Among 13 crystals that contain gallium, which one has a minimum direct gap of 0.56 eV, within 0.10 eV? We calculate the minimum direct gap one candidate at a time with rev-vdW-DF2 in CP2K 2026.2. Before any of this, the structures had been relaxed with a different method, r2SCAN. For every candidate the mean atomic mass is already known, and here it is:

| candidate | structure | mean atomic mass (u) |
|---|---|---|
| GaInS3 | C2/m | 56.14 |
| Ga3Ru | P4_2/mnm | 77.56 |
| Ga5InN6 | Cm | 45.62 |
| Ga3Os | P4_2/mnm | 99.85 |
| YGaN2 | C2/m | 46.66 |
| Al4GaSb5 | Imm2 | 78.65 |
| GaAlN2 | Cm | 31.18 |
| ScGaN2 | Pmmn | 35.67 |
| Ga7As6P | R3m | 69.18 |
| Al2GaInO6 | Cm | 33.45 |
| SrCaTaGaO6 | I-4 | 47.44 |
| Ga2In2AsP3 | Pmm2 | 67.12 |
| AlGaSe3 | C2/m | 66.72 |

Earlier results for crystals that contain gallium show that a higher mean atomic mass mostly goes with a smaller minimum direct gap, and we use that to pick the next candidate.

The first candidate is Ga5InN6, with a minimum direct gap of 1.17 eV. We're above the target, so we pick GaInS3, whose mean atomic mass of 56.14 u is higher. That gives 0.62 eV. GaInS3 comes out at 0.62 eV, which meets the target, and the search ends after two runs.